The question is which of 14 crystals of space group P-42_1m has a formation energy of -2.533 eV/atom, within 0.100 eV/atom. We calculate the formation energy one candidate at a time, with PBEsol in GPAW.

Before choosing, we list the volume per atom of each candidate, which earlier calculations have already provided.

| candidate | volume per atom (Å³) |
|---|---|
| HfVO4 | 11.133 |
| HfWO4 | 11.838 |
| MgAs2O6 | 9.963 |
| Cu3Se2 | 16.959 |
| BeTe3 | 28.887 |
| GeSnO4 | 10.759 |
| YAgTe2 | 27.999 |
| WO3 | 13.913 |
| AlBiO4 | 11.427 |
| TiVO4 | 10.073 |
| BaS3 | 23.884 |
| YAgS2 | 20.939 |
| HfGeO4 | 10.999 |
| TaAlO4 | 10.635 |

In earlier results for crystals of space group P-42_1m, the volume per atom and the formation energy mostly rise together: a larger volume per atom tends to come with a higher formation energy. This informs which candidate we take.

1. The first candidate is HfVO4, and its formation energy comes out as -2.874 eV/atom.
2. The value falls short, so we go to HfWO4, whose volume per atom of 11.838 Å³ is larger. We obtain -2.596 eV/atom.

At -2.596 eV/atom, HfWO4 lies within the tolerance, so the search ends after two runs.